**Minimum direct gap across crystals that contain cadmium: looking for a match**

Question for this entry: which of the 12 crystals that contain cadmium reaches a minimum direct gap of 0.425 eV (within 0.080 eV)? Each candidate gets its own PBE+D4 calculation in CP2K 2026.2.

Listing the formation energy of each candidate, taken from calculations done before:

| candidate | structure | formation energy (eV/atom) |
|---|---|---|
| Zn3CdS4 | Amm2 | −0.828 |
| Cd3HgS4 | Pm | −0.590 |
| Zn3CdSe4 | Amm2 | −0.588 |
| CdTe | zinc blende | −0.366 |
| ZnCdTe2 | P3m1 | −0.375 |
| CaCdI4 | P2/m | −1.459 |
| CdHgS2 | P-4m2 | −0.484 |
| CaCdCl4 | P2/m | −1.874 |
| Zn3CdHgTe5 | Cm | −0.449 |
| ZnCd5Se3S3 | P3m1 | −0.639 |
| MgZn3CdS5 | R3m | −0.973 |
| CdSe5 | Pmn2_1 | 0.078 |

I go by a trend among crystals that contain cadmium: a higher formation energy usually comes with a smaller minimum direct gap.

First run: Zn3CdS4, with a minimum direct gap of 1.762 eV. Above target. Next candidate: CdSe5, formation energy 0.078 eV/atom, which is higher. It gives 0.400 eV. This is within tolerance, so the search ends here after two runs.